The task is to find, among 11 crystals of space group P4/mmm, a crystal whose maximum zone-centre phonon frequency without LO shift is 238.3 cm⁻¹ within 3.0 cm⁻¹. Each candidate is calculated in turn with EAM, using LAMMPS 22 Jul 2025.

Before the search, the volume per atom of each candidate is known from previous calculations, as listed below.

| candidate | volume per atom (Å³) |
|---|---|
| Al5Ag3 | 16.71 |
| FeCo2Pd | 12.37 |
| FeCo2Pt | 11.87 |
| AlFeCo2 | 12.22 |
| FeCo2Ni | 11.20 |
| Fe4CoPt5 | 12.85 |
| Fe2CoPt5 | 13.40 |
| CuPt2W | 14.73 |
| AlCu3 | 11.98 |
| FePd | 13.13 |
| FeNiPt2 | 12.73 |

The choice of candidate rests on a trend from earlier results for crystals of space group P4/mmm. Those with a larger volume per atom mostly show a lower maximum zone-centre phonon frequency without LO shift.

For the first candidate, AlFeCo2, the result is 319.8 cm⁻¹.

The result is too high. With a larger volume per atom of 14.73 Å³, CuPt2W is next and gives 199.5 cm⁻¹.

The linear estimate from the last two results places the target near a volume per atom of 13.92 Å³. The closest candidate left is Fe2CoPt5 (13.40 Å³), which yields 227.3 cm⁻¹.

A straight line through the last two results puts the target at a volume per atom of about 12.87 Å³. Of the remaining candidates, Fe4CoPt5 comes nearest, at 12.85 Å³, and gives 238.5 cm⁻¹.

Its value matches the target of 238.3 cm⁻¹ within the tolerance, so this is the crystal we were looking for.